**Control of the density of TiSnSeS3 (P3m1) by biaxial strain in the (0001) plane**

The question was at which biaxial strain in the (0001) plane the density of TiSnSeS3 (P3m1) comes to 4.46 g/cm³, within 0.01 g/cm³. We answered it with PET-OMat-S+D3(BJ) calculations in UPET. The calculations are limited to -4.5, -3, -1.5 and 0 %.

A first calculation at -1.5 % yielded 4.55 g/cm³.

So far the result is too high. It is known that stretching a crystal usually lowers its density. The search therefore moves to 0 %. There the value is 4.46 g/cm³. This meets the tolerance. In total, the search required two runs.